### Screening crystals that contain lithium for a target band gap

Among 9 crystals that contain lithium, one with a band gap within 0.100 eV of 0.868 eV is sought. Calculations are performed with PBEsol in VASP 6.6.1 for a single candidate at a time. The formation energy of each candidate is known from earlier calculations and is listed below.

| candidate | structure | formation energy (eV/atom) |
|---|---|---|
| LiNbO3 | R3c | -2.68 |
| Li2TaO2 | P-3m1 | -1.71 |
| LiLaCdSbAs | Pmmm | -0.68 |
| LiAgO | P4/mmm | -0.95 |
| LiTlC | half-Heusler | 0.76 |
| NaLiO | Pnma | -1.52 |
| LiZrAlPd | F-43m | -0.65 |
| LiAl4Cu3O8 | C2 | -2.15 |
| LiPb2BiO6 | R3 | -1.17 |

Among crystals that contain lithium, a higher formation energy has in earlier results mostly gone with a smaller band gap, and the selection is guided accordingly.

The first candidate is LiNbO3, with a calculated band gap of 3.470 eV.

As the result exceeds the target, the next candidate should have a higher formation energy. LiAgO, at -0.95 eV/atom, is chosen and yields 0.000 eV.

Drawing a straight line through the two most recent results, one expects the target at a formation energy of roughly -1.38 eV/atom. Among those left, NaLiO (-1.52 eV/atom) is nearest, and its result is 3.619 eV.

The last two results, joined by a straight line, point to a formation energy of about -1.09 eV/atom. Calculation for the nearest remaining candidate, LiPb2BiO6 with -1.17 eV/atom, returns 0.824 eV.

This result matches the target within the tolerance, so the crystal is the one being looked for. The search required four runs.